**Finding a maximum zone-centre phonon frequency without LO shift match among crystals of two elements**

Goal: among 14 crystals of two elements, find one with a maximum zone-centre phonon frequency without LO shift of 192.9 cm⁻¹, within 20.0 cm⁻¹. Maximum zone-centre phonon frequency without LO shift is calculated one candidate at a time with PBE+D3(BJ) in VASP.

For each candidate, volume per atom is already known from earlier calculations:

```
candidate           volume per atom (Å³)
SrO (P4/nmm)                        16.8
WP2 (I4/mmm)                        13.3
VTe2 (CdI2 type)                    23.4
GeS2 (P4_2/nmc)                     21.9
ZnCl2 (P4_2/nmc)                    24.1
BaO (P4/nmm)                        20.3
SiTe2 (CdI2 type)                   26.4
CrO3 (Ama2)                         14.6
InSb (zinc blende)                  35.0
CdBr2 (P6_3mc)                      29.0
HfS3 (P2_1/m)                       19.8
CdAg (CsCl type)                    18.4
SiS2 (P2_1/c)                       22.3
WSi2 (I4/mmm)                       13.3
```

For crystals of two elements, a larger volume per atom has mostly gone with a lower maximum zone-centre phonon frequency without LO shift in earlier results. That trend steers the selection.

BaO is run first and gives 297.5 cm⁻¹. This is too high, so a crystal with a larger volume per atom comes next: VTe2, whose volume per atom is 23.4 Å³. It gives 291.3 cm⁻¹. Result too high. Next candidate SiTe2, volume per atom 26.4 Å³, larger than before. Result 300.7 cm⁻¹. SiTe2 goes the wrong way. Volume per atom alone does not decide the outcome. Result too high. Next candidate CdBr2, volume per atom 29.0 Å³, larger than before. Result 179.3 cm⁻¹. This crystal is the one the search was looking for.